The question is at which pressure the lattice parameter a of Al2Ga6Te3Se3S2 (Pm) reaches 6.437 Å, within 0.010 Å. It is answered by calculations with r2SCAN+D3(BJ) in GPAW 26.7.0. At settings other than 0, 1.5, 3, 4.5 and 6 GPa, no runs could be done.

At 0 GPa, the first calculation yields 6.630 Å. It is known that pressure usually shortens the lattice parameters. With the current value too high, the search therefore moves to 1.5 GPa, where the result is 6.573 Å. A straight line through the last two runs reaches the target at about 5.1 GPa. The nearest available setting is 4.5 GPa, which gives 6.475 Å. A linear estimate from the last two results places the target near 5.7 GPa. The run is made at 6 GPa, the closest available setting, and yields 6.432 Å. At 6 GPa the value is 6.432 Å, which satisfies the target. In all, four runs were required.